### Matching a wanted energy above the bulk within single layers

We search 12 single layers for an energy above the bulk of 0.71 J/m², allowing 0.02 J/m². The energy above the bulk of each candidate is computed separately with PBEsol+D3(BJ) in SIESTA. For each candidate, the mean nearest-neighbour distance is known from earlier calculations and is shown below.

\begin{tabular}{lr}
\hline
candidate & mean nearest-neighbour distance (Å) \\
\hline
BiSbSe3 & 2.86 \\
Bi3SbTe6 & 3.04 \\
ZnCdCl4 & 2.51 \\
Zn2PBr & 2.35 \\
LiBiBr2Cl2 & 2.67 \\
Sb2As2Te5Se & 2.85 \\
SnSeS & 2.63 \\
BiSbTe3 & 3.04 \\
HgPbTeSe & 2.80 \\
InTe & 2.80 \\
GaSe & 2.45 \\
MgBr2 & 2.67 \\
\hline
\end{tabular}

Earlier results for single layers show that those with a larger mean nearest-neighbour distance mostly have a higher energy above the bulk. This guides the choice of candidates.

The first candidate is InTe, and its energy above the bulk comes out as 0.55 J/m².

The value is short of the target, so we pick BiSbTe3, whose mean nearest-neighbour distance is larger at 3.04 Å. The calculation gives 0.80 J/m².

This is too high, so the next candidate has a smaller mean nearest-neighbour distance: BiSbSe3, with 2.86 Å. It gives 0.71 J/m².

The result is close enough to 0.71 J/m², and this crystal completes the search.